**Finding the biaxial strain in the (0001) plane that gives TiCoGe (P-62m) a chosen density**

The density of TiCoGe (P-62m) is to be brought to 7.124 g/cm³, within 0.009 g/cm³, by a suitable choice of biaxial strain in the (0001) plane. The calculations use MACE-MPA-0 in MACE 0.3.16. Runs are possible at -1.5, -0.75, 0, +0.75 and +1.5 %, and not at any setting in between.

The search starts at 0 %, with a result of 7.212 g/cm³.

It is known that stretching a crystal usually lowers its density. As the value obtained so far is too high, the search moves to +0.75 %, and the result there is 7.167 g/cm³.

A linear estimate from the last two results places the target near +1.47 %, so the next run is at +1.5 %, the closest setting. It gives 7.128 g/cm³.

The result lies within the tolerance, and the search stops here.